# Tuning the mean nearest-neighbour distance of GaCu6Pb (Pmm2) through the strain along [100] under uniaxial stress

To find the strain along [100] under uniaxial stress at which GaCu6Pb (Pmm2) has a mean nearest-neighbour distance of 2.553 Å, within 0.001 Å, a series of PBEsol calculations was run in GPAW. Only the settings -3, -2, -1 and 0 % were available for the runs.

The first run, at 0 %, gives 2.555 Å.

At this point the result is too high. It is known that stretching a crystal usually moves its atoms apart. This points the search toward -1 %, where the value is 2.552 Å. Since this falls within the tolerance, the search is finished.